14 crystals that contain carbon are candidates. Target band gap: 1.03 eV, within 0.20 eV. Each is calculated in turn with LDA in CP2K 2026.2. Each candidate already has a calculated mean nearest-neighbour distance, listed below.

<table>
<tr><th>candidate</th><th>mean nearest-neighbour distance (Å)</th></tr>
<tr><td>Si3GeC2 (Cm)</td><td>1.95</td></tr>
<tr><td>Si2C3 (I-4m2)</td><td>1.80</td></tr>
<tr><td>CO2 (C2)</td><td>1.38</td></tr>
<tr><td>Zr2TlC (P6_3/mmc)</td><td>2.49</td></tr>
<tr><td>Si2PbC3 (I-4m2)</td><td>1.94</td></tr>
<tr><td>CaMgC2O6 (R-3)</td><td>1.47</td></tr>
<tr><td>TiSiC2 (P-4m2)</td><td>1.92</td></tr>
<tr><td>Ge2CO6 (C2)</td><td>1.53</td></tr>
<tr><td>ZrTiC2 (R-3m)</td><td>2.20</td></tr>
<tr><td>CaCN2 (R-3m)</td><td>1.53</td></tr>
<tr><td>SiSn2C (R3m)</td><td>2.12</td></tr>
<tr><td>TiC (zinc blende)</td><td>2.01</td></tr>
<tr><td>Si9C (I-4)</td><td>2.11</td></tr>
<tr><td>GePbTeC (R3m)</td><td>2.25</td></tr>
</table>

Among crystals that contain carbon, a larger mean nearest-neighbour distance has mostly gone with a smaller band gap in earlier results. The choice follows this.

First candidate: Zr2TlC, band gap 0.00 eV.

That is too low, so the next candidate has a smaller mean nearest-neighbour distance: GePbTeC, with 2.25 Å. It gives 0.00 eV.

The value lies below the target, and a candidate with a smaller mean nearest-neighbour distance is taken: SiSn2C (2.12 Å), which gives 0.00 eV.

The result is too low, so Si3GeC2 follows, its mean nearest-neighbour distance smaller at 1.95 Å. Result 0.00 eV.

That is too low, so the next candidate has a smaller mean nearest-neighbour distance: Si2C3, with 1.80 Å. It gives 1.12 eV.

That meets the target. The search ends with this crystal after five runs.